The following question is considered: at which pressure is a band gap of 2.133 eV obtained for GeO2 (rutile), within 0.080 eV? It is answered by calculations with PBEsol+D3(BJ)+SOC in GPAW 26.7.0. The geometries had been obtained in advance by relaxation with PBEsol. The settings open to calculation are restricted to 0, 4, 8 and 16 GPa.

At 0 GPa, the first run yields 1.532 eV. A value that is too low was obtained in the first run, which used the end point of the range of settings. The remaining settings all lie on one side of it, and 8 GPa is taken next. It gives 1.931 eV. The change was in the right sense but insufficient. A run further on, at 16 GPa, follows and yields 2.306 eV. Between 8 GPa and 16 GPa, which are adjacent among the available settings, the result passes through the target of 2.133 eV. Neither setting, however, gives a value within the tolerance. The nearest value, 2.306 eV, is found at 16 GPa, and a straight line between the two results meets the target at about 12.3 GPa.